Among 13 crystals that contain arsenic, we want the one whose effective electron mass lies within 0.010 mₑ of 0.299 mₑ. We calculate the effective electron mass for one candidate at a time with PBE+D3(BJ), using CP2K 2026.2.

The table below lists the minimum direct gap of each candidate, taken from earlier calculations.

| candidate | structure | minimum direct gap (eV) |
|---|---|---|
| Al3In5As4P4 | Cm | 0.59 |
| CaZnAsI | Pmm2 | 1.59 |
| As2O3 | P-3m1 | 1.68 |
| Al4AsP3 | R3m | 2.27 |
| Al5Sb4As | R3m | 0.49 |
| AlBSbAs | R3m | 1.30 |
| BAs | zinc blende | 3.32 |
| SiAsCl | Ima2 | 1.00 |
| Al2GaAs3 | I-4m2 | 1.27 |
| Al4Sb3As | Amm2 | 0.51 |
| MgGeAs2 | I-42d | 0.63 |
| Al2SbAs | R3m | 0.49 |
| GaAs | zinc blende | 0.32 |

We rely on a trend seen earlier for crystals that contain arsenic: where the minimum direct gap is larger, the effective electron mass is mostly larger as well. This helps decide which candidate comes next. Starting with MgGeAs2, we obtain 0.062 mₑ. The result falls short, so we pick As2O3, with a larger minimum direct gap of 1.68 eV. Its result is 0.290 mₑ. This crystal meets the target of 0.299 mₑ within the tolerance, so it is the one we were looking for, found after two runs.